We want the biaxial strain in the plane normal to [001] at which SiC (wurtzite) has a volume per atom of 10.46 Å³, give or take 0.03 Å³. I used PBEsol in the unnamed code to find it. I can only run it at 0, +0.6, +1.8, +2.4 and +3 %.

Starting at +2.4 %, I got 10.79 Å³. The current value is too high. The relevant fact here is that stretching a crystal usually gives it more volume. Following it, the next setting is +0.6 %. That run gives 10.45 Å³. That result meets the target within the tolerance. No further runs are needed.